# Searching crystals of space group R32 for a target maximum zone-centre phonon frequency without LO shift

Among 13 crystals of space group R32, we want one whose maximum zone-centre phonon frequency without LO shift comes to 1379.1 cm⁻¹, within 20.0 cm⁻¹. Calculations run one candidate at a time with PET-OMat-S in UPET. The table below lists the mean nearest-neighbour distance for each candidate, taken from earlier calculations.

```
candidate  mean nearest-neighbour distance (Å)
SrTiBi2O6                               2.0756
TaNb5C6                                 2.1443
W3P2C                                   2.3619
Nb3P2C                                  2.4504
V2Ga3As3                                2.6150
V2Al3As3                                2.5731
TaW2N3                                  2.2139
LiMnC2O6                                1.4712
Zr3Te2S                                 2.8180
Au5Bi                                   2.9307
Cr3Mo3Ge2                               2.4494
LaTi2PbO6                               2.1100
V2In3As3                                2.6836
```

Earlier results for crystals of space group R32 show that those with a larger mean nearest-neighbour distance mostly have a lower maximum zone-centre phonon frequency without LO shift, which helps choose where to look next.

The first candidate is SrTiBi2O6, and its maximum zone-centre phonon frequency without LO shift comes out as 692.2 cm⁻¹. That is too low, so a crystal with a smaller mean nearest-neighbour distance is next: LiMnC2O6, whose mean nearest-neighbour distance is 1.4712 Å. It gives 1369.6 cm⁻¹. That matches the target of 1379.1 cm⁻¹, and the search ends after two runs.